The question is at which share of S replaced by Se the Young's modulus of AlInS3 (R32) comes to 91.9 GPa, within 2.0 GPa. The runs use PET-MAD-S 1.6 in UPET. Only the settings 0, 16.7, 50, 83.3 and 100 % can be computed.

The first run, at 83.3 %, gives 77.7 GPa.

The result lies below the target. A second run at 50 % is needed to find the direction. It gives 80.9 GPa.

The value moved toward the target but did not reach it. So the run at 16.7 % goes further. It gives 93.2 GPa.

This matches 91.9 GPa within the tolerance. The search stops after three runs.